The question is which of 12 films with (100) faces that contain bromine has an electron affinity within 0.10 eV of 1.47 eV. Calculations with PBEsol in VASP 6.6.1 are made for one candidate after another.

The table below lists the band gap for each candidate. The values come from earlier calculations.

| candidate | crystal structure | film | band gap (eV) |
|---|---|---|---|
| CsPbBr3(100) | I4/mcm | 12.2 Å | 2.188 |
| LiCuBr2(100) | Pmn2_1 | 6.0 Å | 2.373 |
| Mg3Br4F2(100) | I4/mmm | 3.9 Å | 2.620 |
| K2HBrO(100) | P2_1/m | 6.3 Å | 3.329 |
| PbBr2(100) | rutile | 14.1 Å | 2.705 |
| Cs2SnBrCl5(100) | I4mm | 14.8 Å | 2.340 |
| LiAlBr4(100) | Cmmm | 16.8 Å | 0.802 |
| Cs3I2Br(100) | Cmmm | 9.4 Å | 3.275 |
| LiSbBr2F2(100) | Pmn2_1 | 7.8 Å | 3.103 |
| Cd3Br4F2(100) | I4/mmm | 4.0 Å | 1.669 |
| Ag5Br2Cl3(100) | Immm | 3.9 Å | 2.277 |
| In2PBr(100) | Pmn2_1 | 6.2 Å | 0.311 |

Among films with (100) faces that contain bromine, a larger band gap mostly goes with a smaller electron affinity, as earlier results show. The search uses this to choose the next candidate.

PbBr2(100) is calculated first. The result is 3.84 eV.

The result is above the target. The next candidate, K2HBrO(100), has a larger band gap of 3.329 eV and gives 1.14 eV.

A straight line through the last two results puts the target at a band gap of about 3.253 eV. Of the crystals left, Cs3I2Br(100) comes nearest (3.275 eV) and gives 1.50 eV.

This crystal is therefore the one that was sought.